**Screening crystals that contain gallium for a crystal with a given elastic constant C11**

The task is to pick, from 13 crystals that contain gallium, a crystal with an elastic constant C11 of 106 GPa within 8 GPa. We calculate the elastic constant C11 with PBEsol in VASP 6.6.1, one candidate at a time.

Earlier calculations give the formation energy for every candidate, as listed in the following table.

```
candidate      structure  formation energy (eV/atom)
ScGaIn2N4           R-3m                     -0.4510
GaInS3               R3c                     -0.5553
YGaPb       half-Heusler                     -0.2214
MnGaCo2          Heusler                     -0.2525
Al2GaAs2P          I-4m2                     -0.4308
GaIn2Sb2P          I-4m2                     -0.1009
Al2GaInSb4           R3m                     -0.0898
YTiGa             P4/nmm                     -0.4398
Al2GaP3             P3m1                     -0.5163
ScGaAg2          Heusler                     -0.3371
GaIn3As4           P-43m                     -0.2108
Y2ScGaN4           P-42m                     -1.2496
YGaInN3             P3m1                     -0.5715
```

For crystals that contain gallium, a higher formation energy mostly goes with a lower elastic constant C11, as earlier results show. We use this to choose among the candidates. We begin with Al2GaP3, which gives 160 GPa. The value lies above the target, so the next candidate should have a higher formation energy. We choose ScGaAg2 (-0.3371 eV/atom) and obtain 110 GPa. This crystal is the one we were looking for, found after two runs.